### Selecting from crystals of space group F-43m by elastic constant C11

Which of 15 crystals of space group F-43m has an elastic constant C11 of 310 GPa, within 10 GPa? The elastic constant C11 is calculated with PET-OMAD-S in UPET 0.3.1, one candidate at a time. For each candidate, the mean nearest-neighbour distance is already known from previous calculations. The table lists these values.

```
candidate  mean nearest-neighbour distance (Å)
ReTeS                                    2.485
Li2InAu                                  2.786
Si5CN8                                   1.723
Li2GaPt                                  2.593
GaIn4CuS8                                2.387
Li2AlPt                                  2.594
Li2PdSb                                  2.726
TiAlAgRu                                 2.673
Li2AuSn                                  2.785
Be5Pd                                    2.225
NbWMo2                                   2.744
HfTeS                                    2.644
ZrSi5N8                                  1.860
Li2InPt                                  2.726
TiAlCuIr                                 2.613
```

For crystals of space group F-43m, earlier results show that the elastic constant C11 is mostly lower where the mean nearest-neighbour distance is larger. This helps in choosing which candidate to try.

Li2PdSb is calculated first. The result is 81 GPa.

That is too low, so the next candidate has a smaller mean nearest-neighbour distance: Be5Pd, with 2.225 Å. It gives 312 GPa.

The result meets the target value 310 GPa. This crystal is the one sought, found after two runs.